The biaxial strain in the (001) plane at which CaLa2S4 (I-42d) reaches the target volume per atom

The task is to determine the biaxial strain in the (001) plane that brings the volume per atom of CaLa2S4 (I-42d) to 24.1 Å³ ± 0.1 Å³, by calculations with SevenNet-0 in SevenNet 0.13.0. Calculations are available only at -2, -1, 0, +1 and +2 %.

The search begins at 0 %, which gives 23.5 Å³. The current result is too low, and stretching a crystal usually gives it more volume. This points to +1 % as the next setting. The run there gives 23.8 Å³. By a linear estimate from the two most recent runs, the target lies at about +2.0 %. At +2 %, the nearest available setting, the result is 24.1 Å³. With the target at 24.1 Å³, the result falls within the tolerance. The search therefore stops.